# Tuning the maximum zone-centre phonon frequency without LO shift of TiTa (Cmmm) by strain along [100] under uniaxial stress

At which strain along [100] under uniaxial stress does the maximum zone-centre phonon frequency without LO shift of TiTa (Cmmm) reach 175.45 cm⁻¹, within 0.40 cm⁻¹? I answer this question with calculations using PBE in VASP. Calculations are available only at the following settings: -2.4, 0, +1.2 and +2.4 %.

I started the search at 0 %, where the value comes out as 171.59 cm⁻¹. This is too low. Since one run does not tell me in which direction to move, I made a second run at +2.4 %, which gives 175.59 cm⁻¹.

That is close enough to 175.45 cm⁻¹, and the search is complete. An interpolation between the runs puts the setting for exactly 175.45 cm⁻¹ at roughly +2.32 %.